This search goes through 12 crystals that contain tantalum until one reaches a formation energy of -0.783 eV/atom within 0.100 eV/atom. Calculations use PBE in VASP, one candidate at a time. The candidates and their known mean atomic masses are listed here.

| candidate | structure | mean atomic mass (u) |
|---|---|---|
| Ta5NbC6 | C2/m | 89.1 |
| K2TaCl2F4 | P4/mmm | 45.1 |
| Ta2Ga3 | P4/m | 114.2 |
| Ta3VSi4 | Pmm2 | 88.3 |
| NaLiTa2O6 | R3 | 48.8 |
| TaNbMnNi5 | P2_1/m | 77.8 |
| TaNb3O10 | Pm | 44.3 |
| TaNb3N4 | Pm | 64.5 |
| Ba2LaTaO6 | Amm2 | 69.1 |
| Ta3Al2W3 | R32 | 143.5 |
| TaCu | P4/mmm | 122.2 |
| Ta8C3N5 | Pmm2 | 97.1 |

Earlier results for crystals that contain tantalum show that those with a higher mean atomic mass mostly have a higher formation energy. This guides the choice of the next candidate.

We start with Ta5NbC6. Its formation energy comes out as -0.643 eV/atom.

Above the target, so the search turns to a lower mean atomic mass. Ta3VSi4, at 88.3 u, yields -0.282 eV/atom.

This runs against the rule of thumb. The result for Ta3VSi4 lies further from the target, so the mean atomic mass does not tell the whole story. Since the value is too high, we choose TaNbMnNi5, whose mean atomic mass is lower at 77.8 u. The result is -0.229 eV/atom.

TaNbMnNi5 goes against the rule of thumb: its result is further from the target, so other factors besides the mean atomic mass matter. Since the value is too high, we choose TaNb3N4, whose mean atomic mass is lower at 64.5 u. The result is -0.799 eV/atom.

With this result, the sought crystal is found and the search is complete.